The maximum atomic spin moment of crystals that contain iron: locating a match

We search among 15 crystals that contain iron for one with a maximum atomic spin moment of 3.498 μB within 0.040 μB, computing one candidate after the other with rSCAN in VASP. We take the crystal structures from an earlier relaxation with PBE.

The table below lists the density of states near the Fermi level for each candidate, taken from earlier calculations.

```
candidate           DOS within 0.2 eV of the Fermi level (states/eV per atom)
Sr2FeNiO6 (P4/mmm)                                                       0.36
Fe2TeSe (P-6m2)                                                          0.88
Fe2Co3Pt3 (P-4m2)                                                        0.62
MnFeCo2Ni4 (Pmm2)                                                        0.66
TaFePb2O6 (Pmm2)                                                         0.08
MnFeNi3Pt3 (P4mm)                                                        0.53
FePd3 (Cu3Au type)                                                       0.62
Fe2CoPd (P-6m2)                                                          1.13
FeNi (R-3m)                                                              0.91
Fe3Mo3Ge2 (Pmmm)                                                         0.63
FeCoPd2 (Cmmm)                                                           0.69
FeNi (C2/m)                                                              0.80
FePd3 (I4/mmm)                                                           0.54
LaFe2SbO6 (R3)                                                           0.48
MnFe3 (P4/mmm)                                                           1.05
```

To choose candidates, we use a trend from earlier results: among crystals that contain iron, a higher density of states near the Fermi level mostly comes with a smaller maximum atomic spin moment.

First we compute Fe2Co3Pt3 and find a maximum atomic spin moment of 3.263 μB.

Since the value is too low, we choose LaFe2SbO6, with a lower density of states near the Fermi level of 0.48 states/eV per atom, and obtain 3.757 μB.

A linear estimate from the last two results suggests a density of states near the Fermi level of roughly 0.55 states/eV per atom. The closest remaining candidate is FePd3 (I4/mmm) (0.54 states/eV per atom), which yields 3.480 μB.

The result satisfies the target 3.498 μB, so the search ends here. It takes three runs.